### Which of the crystals of space group R3m has the effective electron mass we want

Here there are 10 crystals of space group R3m, and the goal is the one whose effective electron mass comes to 0.405 mₑ, within 0.020 mₑ. Each candidate is calculated separately with r2SCAN, using VASP. The crystal structures were relaxed beforehand with PBE+D3(BJ), and these calculations start from those structures. From earlier calculations we already know the minimum direct gap of each candidate, which is listed here:

```
candidate  minimum direct gap (eV)
LiInPI                         1.3
InSbSe3                        0.6
MoSeS                          1.8
WSeS                           1.9
MoS2                           1.9
GaInTeSe                       0.8
MoAsF                          1.6
SiPbCS                         0.7
SbAsSe3                        0.4
GaInSe2                        0.7
```

What guides the choice is a trend in earlier results for crystals of space group R3m: where the minimum direct gap is larger, the effective electron mass is mostly larger too. First up is MoS2, which gives 0.605 mₑ. We're above the target, so we pick LiInPI, whose minimum direct gap of 1.3 eV is smaller. That gives 0.406 mₑ. So this is the crystal we were looking for.